The question is at which pressure the shortest interatomic distance of Sc (P6_222) equals 3.02 Å, to within 0.01 Å. It is answered by PBEsol calculations carried out in the unnamed code. Runs are available only at the following settings: -2, -1, 0, 0.3, 0.7, 1.5, 3, 5, 7.5 and 10 GPa.

At 0 GPa, the calculated value is 3.12 Å. As pressure usually brings the atoms closer together, a value that is too high indicates on which side to continue. The next run uses 3 GPa and yields 3.06 Å. A straight line through the two most recent results crosses the target at approximately 5.00 GPa. Calculated at 5 GPa: 3.02 Å. This value lies within the tolerance around the target of 3.02 Å, so the search stops here.